### Target band gap among crystals of space group Cm

The aim is to find a crystal among 15 crystals of space group Cm whose band gap is 2.723 eV, accurate to 0.100 eV. Candidates are run one at a time with LAK in VASP 6.6.1. For the structures, we used geometries relaxed with PBE.

We already have the mean atomic mass for all the candidates. It is given in the table below.

| candidate | mean atomic mass (u) |
|---|---|
| HfSiN2O | 50.1 |
| Ge2Sn2Te3Se | 105.6 |
| HfGeSn2N4 | 68.1 |
| Ag2Bi2Te3S3 | 111.3 |
| AlB2N3 | 15.1 |
| ZnSn5O6 | 62.9 |
| Y2SiGeO7 | 35.5 |
| ZnCdPb3Se5 | 119.4 |
| AlInO3 | 38.0 |
| Ga2In3As3N2 | 73.7 |
| HfIn2SiO7 | 49.8 |
| Ga5SbAsPN2 | 60.4 |
| Al4SbAs2P | 51.3 |
| CdSn5O6 | 66.8 |
| VMn2BiO7 | 43.8 |

Previous results for crystals of space group Cm point to a trend: a higher mean atomic mass mostly comes with a smaller band gap. The search follows this trend.

A first calculation, for Ga5SbAsPN2, yields a band gap of 0.000 eV. The value falls short of the target, which points to a lower mean atomic mass. The next candidate is Y2SiGeO7, with 35.5 u, giving 4.967 eV. The last two results, taken on a straight line, reach the target at a mean atomic mass of approximately 46.7 u. The candidate closest to this value is VMn2BiO7 (43.8 u), for which the result is 1.001 eV. From a straight line through the last two results, the mean atomic mass we want is about 40.2 u. The nearest remaining candidate is AlInO3 (38.0 u), giving 2.700 eV. That makes this the crystal we were after, and the search is complete.